I looked for one of 12 crystals of space group Cm that contain sulfur with a Young's modulus of 43.5 GPa within 2.0 GPa, calculating the candidates one by one with PET-OMat-S+D3(BJ) in UPET. The candidates' formation energies, from calculations done earlier, are set out in this table:

| candidate | formation energy (eV/atom) |
|---|---|
| Al8Te2Se3S3 | −0.620 |
| W5Se4S6 | −0.792 |
| Cd4TeSeS2 | −0.544 |
| W4TeSe6S | −0.534 |
| Hf2SnSe3S3 | −1.121 |
| Ga8Te2Se3S3 | −0.523 |
| Cd5SnSeS5 | −0.595 |
| ZrHfSe3S | −1.428 |
| In8Te2Se3S3 | −0.459 |
| In4Te3S3 | −0.426 |
| Al6Se5S | −0.690 |
| Zr2HfSe2S4 | −1.569 |

Past results for crystals of space group Cm that contain sulfur show the formation energy and Young's modulus moving in opposite directions for the most part, with a higher formation energy generally meaning a lower Young's modulus. That shaped the order of the search. The first candidate was Cd4TeSeS2, with a Young's modulus of 37.1 GPa. That is too low, so the next candidate had a lower formation energy: Al6Se5S, at −0.690 eV/atom. It gave 42.5 GPa. This crystal fits the target, so no further candidates needed checking.